Using RPBE+D3 in GPAW, I searched for the biaxial strain in the (0001) plane at which SrSb2O6 (P-31m) has a minimum direct gap of 3.42 eV, within 0.02 eV. All calculations start from structures already relaxed with PBE. Keep in mind that calculations could only be done for -3.6, -2.4, -1.2 and 0 %.

At 0 %, the first calculation comes out at 3.24 eV. With the first run at the end of the range already too low, the search could only move one way. Running -1.2 % gave 3.42 eV. With that, the target is met within tolerance and no further runs are needed.